This section seeks the biaxial strain in the (001) plane that brings the volume per atom of Hf2Nb2Mo2C5 (Cm) to 12.18 Å³ within 0.03 Å³, using a series of PET-MAD-S 1.6 calculations in UPET. The set of settings at which calculations were possible is limited to -1.6, -0.8, 0, +0.8 and +1.6 %.

A first run is made at -0.8 %, giving 12.13 Å³. At this stage the result is too low. It is known that stretching a crystal usually gives it more volume, and the search therefore moves to +0.8 %. This setting gives 12.38 Å³.

Since the results at -0.8 % and +0.8 % bracket the target, a run is made at 0 %, which lies between them. The value obtained is 12.26 Å³. No available setting meets the target. The target of 12.18 Å³ lies between the results for the neighbouring settings -0.8 % and 0 %, yet neither result falls within the tolerance. The closer of the two is -0.8 %, with 12.13 Å³. Linear interpolation between them reaches the target at approximately -0.49 %.